The question here: at what thickness of a film with (110) faces does the band gap of CdSiP2 (I-42d) reach 1.065 eV, within 0.030 eV? We answer it with PBEsol calculations in PySCF. The crystal structures had been relaxed beforehand, using HSE06. Calculations can be done at 6, 10, 14 and 18 Å and at no other settings.

At 14 Å, the first result is 1.156 eV.

The value is too high, and one run alone does not show the direction, so we add a run at 6 Å. Result: 0.640 eV.

The runs at 6 Å and 14 Å fall on either side of the target. A run at 10 Å, in between, gives 1.061 eV.

That is within the tolerance, so the search ends here after three runs.